For PbO (Pbcm), the ionisation energy is to be brought to 4.998 eV, within 0.003 eV, by choosing the number of layers. Calculations with r2SCAN+rVV10 in the unnamed code at different settings settle the question. Calculations are available only at 1, 2, 3 and 4 layers, so the answer has to be chosen from among these settings.

At 1 layer, the first run gives a value of 5.077 eV. We started at one end of the available settings, and the value there is too high. Only the settings on the opposite side can help, so the next run uses 2 layers and yields 5.025 eV. The value moved the right way but not far enough. A run further on, at 3 layers, gives 4.999 eV. This meets the target of 4.998 eV within the tolerance, which ends the search.

The table below lists every run described above, in the order in which it was carried out.

| layers | ionisation energy (eV) |
|---|---|
| 1 | 5.077 |
| 2 | 5.025 |
| 3 | 4.999 |